Tuning the volume per atom of Ge2PbC (P3m1) by pressure

At what pressure does the volume per atom of Ge2PbC (P3m1) reach 18.25 Å³, within 0.02 Å³? To be settled by LDA calculations in GPAW 26.7.0. The available settings are 0, 0.5, 1, 1.5 and 2 GPa. No runs are possible between or beyond them.

Began at 0 GPa and got 18.56 Å³.
0.5 GPa next, because the value is too high and pressure lowers the volume per atom. Result: 18.45 Å³.
From a linear estimate the target lies at about 1.41 GPa. The run at 1.5 GPa, as near as is available, gives 18.24 Å³.
This is close enough to 18.25 Å³, so the search ends here, after three runs.